## Searching crystals that contain osmium for a chosen minimum optical phonon frequency

Which of 10 crystals that contain osmium has a minimum optical phonon frequency of 100.4 cm⁻¹, within 2.0 cm⁻¹? To find out, we calculate the minimum optical phonon frequency with PET-MAD-S 1.6 in UPET, one candidate at a time.

From previous calculations, the candidates have these values of mean nearest-neighbour distance:

| candidate | mean nearest-neighbour distance (Å) |
|---|---|
| OsTeSe (Pmn2_1) | 2.5572 |
| RuOsAs4 (P2/m) | 2.4589 |
| OsSb2 (Pnnm) | 2.6572 |
| Cd3Os4Si3 (C2/m) | 2.5182 |
| OsSi (P2_13) | 2.3692 |
| OsSe2 (Pnnm) | 2.4631 |
| LuYCuOs (F-43m) | 2.9262 |
| Al4RuOs (C2/m) | 2.5918 |
| LaYMgOs (F-43m) | 3.1250 |
| LuYAuOs (F-43m) | 2.9895 |

The choice is guided by a pattern seen earlier in crystals that contain osmium. Those whose mean nearest-neighbour distance is larger mostly have a lower minimum optical phonon frequency.

First up is LaYMgOs, and its minimum optical phonon frequency is 84.6 cm⁻¹.

Since the value falls short, we look for a smaller mean nearest-neighbour distance and choose LuYCuOs, with 2.9262 Å. Its result is 100.8 cm⁻¹.

This crystal fits the target of 100.4 cm⁻¹, and the search ends here.